We sought the biaxial strain in the (001) plane at which the effective electron mass of BaSn2PbO6 (Amm2) reaches 0.34 mₑ, within 0.01 mₑ, using PBEsol calculations in GPAW 26.7.0. Only the settings -1, -0.5, 0, +0.5 and +1 % are accessible in the present set of runs.

The first run, at 0 %, gives 0.32 mₑ. The value falls short of the target, and with a single run the direction is unknown. At −1 %, a second calculation gives 0.26 mₑ. Linear estimation from the last two results places the target near +0.33 %, so we ran +0.5 %, which yields 0.35 mₑ. Since this result is within the tolerance, no further runs were needed. In total, the search took three runs.